Calculations with PET-OMAD-S in UPET 0.3.1 were made to find at which strain along [001] under uniaxial stress the uniaxial stress of Al6Sb3AsP2 (Cm) would come to −1.27 GPa, with a tolerance of 0.10 GPa. Only the settings -1.6, -0.8, +0.8 and +1.6 % were open to calculation.

The first run, at +0.8 %, gave 0.69 GPa. So far the result had been too high. It is known that more stretching needs more tensile stress. The search therefore moved to −1.6 %, and this gave −1.33 GPa.

With this value inside the tolerance, the search was complete after two runs. Interpolated between the runs, the setting for exactly −1.27 GPa came out at about −1.529 %.